## Adjusting share of S replaced by Se to reach a set volume per atom for CdS (zinc blende)

The aim is to find the share of S replaced by Se at which the volume per atom of CdS (zinc blende) comes to 27.627 Å³, within 0.100 Å³, using Stillinger-Weber calculations in LAMMPS 22 Jul 2025. Calculations can be carried out only at the following settings: 0, 25, 50, 75 and 100 %.

The search starts at 25 %, which gives 25.526 Å³. Too low so far. With only one run the direction is unknown, so 50 % is tried next and gives 26.230 Å³.

A straight line through the last two runs reaches the target at about 100 %. The nearest available setting is 100 %, which gives 27.681 Å³. This meets the target of 27.627 Å³ within the tolerance, and no further runs are needed after three runs.